Strain along [001] under uniaxial stress needed to reach a target uniaxial stress for WGe2 (I4/mmm)

Goal: find the strain along [001] under uniaxial stress at which WGe2 (I4/mmm) has a uniaxial stress of −2.984 GPa within 0.500 GPa, using PBEsol calculations in VASP 6.6.1. Sampling is restricted to -1.5, -0.75, +0.75 and +1.5 %, with nothing in between.

First run: −1.5 %, giving −5.599 GPa.
Next is −0.75 %, chosen because more stretching needs more tensile stress and the value so far is too low. It gives −2.671 GPa.
This falls within the tolerance, so the search for −2.984 GPa ends with two runs.